### Worked exercise: searching crystals of space group I-4m2 for a given mean nearest-neighbour distance

We are given 12 crystals of space group I-4m2. We look for one whose mean nearest-neighbour distance equals 2.52 Å to within 0.04 Å. Each candidate is calculated separately with PBE in ABINIT.

The mean atomic mass of each candidate is already known. It is listed below.

\begin{tabular}{lr}
\hline
candidate & mean atomic mass (u) \\
\hline
HfGeO4 & 52.52 \\
Zr2TiSnO8 & 39.75 \\
CdHg4Te5 & 155.28 \\
HfTiSi2O8 & 34.21 \\
YVSi2O8 & 27.00 \\
HfVO4 & 48.90 \\
TaAlO4 & 45.32 \\
Zn2CdS3 & 56.56 \\
ZrHfTiSiO8 & 39.47 \\
ZnCd2Se3 & 87.85 \\
NbAlSi2O8 & 25.34 \\
Al2GaP3 & 36.10 \\
\hline
\end{tabular}

Earlier results give us a guide for crystals of space group I-4m2. The mean atomic mass and the mean nearest-neighbour distance mostly rise together in them. So a higher mean atomic mass points to a larger mean nearest-neighbour distance.

The first candidate is NbAlSi2O8. Its mean nearest-neighbour distance comes out as 1.69 Å. The result falls short of the target. The next candidate should have a higher mean atomic mass. We take ZnCd2Se3, whose mean atomic mass is 87.85 u, and obtain 2.59 Å. We are above the target. We therefore move to a lower mean atomic mass. The candidate Zn2CdS3 has 56.56 u and gives 2.40 Å. Step one is to fix the range. By the search rule and the results so far, the mean atomic mass of the wanted crystal lies between 56.56 u and 87.85 u. Step two is to compare the untried candidates with this range. No candidate falls within it. The closest result stays with ZnCd2Se3, at 2.59 Å.